This page records a search for the share of S replaced by Cl that gives Cu2ZnSnS4 (I-4) a distance to the site's neighbours of 2.5977 Å, within 0.0010 Å. All runs were made with PBE+D3 in SIESTA 5.4.2. Runs may be carried out at 0, 6.25, 12.5 and 25 %, and at no other settings.

At 0 %, a value of 2.3601 Å is found in the first run. Too low a value was returned by the first run, made at an extreme setting. This left settings on a single side, of which 6.25 % was taken next. It gave 2.5836 Å. Since the last step was in the right direction but too small, 12.5 % is calculated next, yielding 2.5955 Å. The search is continued in the same direction, to 25 %. This gives 2.5979 Å. With this, the target of 2.5977 Å is met within the tolerance, and the search is ended.